Tuning the volume per atom of MgZnO2 (P3m1) by pressure

For MgZnO2 (P3m1), we seek the pressure at which the volume per atom equals 11.85 Å³ within 0.04 Å³, using PBE calculations in SIESTA 5.4.2. For reference, the available settings are 0, 2.5, 5 and 10 GPa, and no others.

We begin at 2.5 GPa, which gives 12.08 Å³.

The current value is too high. From physics, pressure lowers the volume per atom, so the search steps to 10 GPa. This gives 11.42 Å³.

A straight line through the last two runs reaches the target at about 5.1 GPa. The nearest available setting is 5 GPa, which gives 11.85 Å³.

That is close enough to the target of 11.85 Å³, and the search stops here.